# Searching crystals of space group R3m that contain selenium for a target formation energy

This search targets a formation energy of −0.2331 eV/atom (within 0.0100 eV/atom) among 10 crystals of space group R3m that contain selenium. I calculate candidates one by one with LDA in VASP 6.6.1.

Each candidate's mean atomic mass is known in advance, as listed in the following table.

| candidate | mean atomic mass (u) |
|---|---|
| Mg3BeHg3Se7 | 88.3 |
| AlAgSeS | 61.5 |
| NiPdSeO | 65.0 |
| AgBiSe2 | 118.7 |
| ZnCd3Te3Se | 108.0 |
| WSe2 | 113.9 |
| BiSbTe2Se | 133.0 |
| WTeSe | 130.1 |
| Zn2Cd2Te3Se | 102.2 |
| Bi2Sb2Te2Se3S | 118.6 |

Since earlier results for crystals of space group R3m that contain selenium mostly pair a higher mean atomic mass with a higher formation energy, I use the mean atomic mass to pick which candidate to try.

1. The first candidate is WSe2, for which I obtain −0.5970 eV/atom.
2. Since the value is too low, the next candidate should have a higher mean atomic mass. I take BiSbTe2Se (133.0 u), which yields −0.2304 eV/atom.

This crystal matches the target of −0.2331 eV/atom within the tolerance, so it is the one I was looking for. The search took two runs.